Candidates: 10 crystals of space group F-43m that contain oxygen. Target density: 6.82 g/cm³, within 0.20 g/cm³. Method: PBE in VASP 6.6.1, one candidate at a time. For every candidate, the mean atomic mass is already known:

```json
[
  {"candidate": "Zn5BiO", "mean atomic mass (u)": 78.8},
  {"candidate": "Ca4AlO", "mean atomic mass (u)": 33.9},
  {"candidate": "MgSnO4", "mean atomic mass (u)": 34.5},
  {"candidate": "Zn5O", "mean atomic mass (u)": 57.1},
  {"candidate": "Sr4NbO", "mean atomic mass (u)": 76.6},
  {"candidate": "Sb5O", "mean atomic mass (u)": 104.1},
  {"candidate": "TaAlO3", "mean atomic mass (u)": 51.2},
  {"candidate": "KLaZrNbO6", "mean atomic mass (u)": 45.8},
  {"candidate": "Na4AlO", "mean atomic mass (u)": 22.5},
  {"candidate": "TiPbO4", "mean atomic mass (u)": 53.2}
]
```

Earlier results cover crystals of space group F-43m that contain oxygen. In these, the density is mostly higher where the mean atomic mass is higher. The search uses this as a guide. Na4AlO is calculated first. It gives 1.56 g/cm³. The result is too low. Next is Zn5BiO, with a higher mean atomic mass (78.8 u). It gives 6.80 g/cm³. The result matches 6.82 g/cm³. This crystal is the answer.